The goal is a minimum direct gap of 3.986 eV, within 0.004 eV, for Li2NbBiO6 (R-3), and the setting we vary is the strain along [0001] under uniaxial stress. All runs use PBE0@PBE in GPAW. These calculations start from structures that had already been relaxed with PBEsol. The settings open to us are -0.75, 0, +0.75 and +1.5 %, and no runs are possible in between.

Starting from -0.75 %, the result is 4.011 eV. Since the extreme setting we began with gave a value that was too high, the search could only proceed in one direction. Running +0.75 % next gave 3.960 eV. From a straight line through the previous two points, the target should lie at roughly -0.01 %. Running at the nearest setting, 0 %, gives 3.988 eV. The result is within the tolerance, which completes the search after three runs.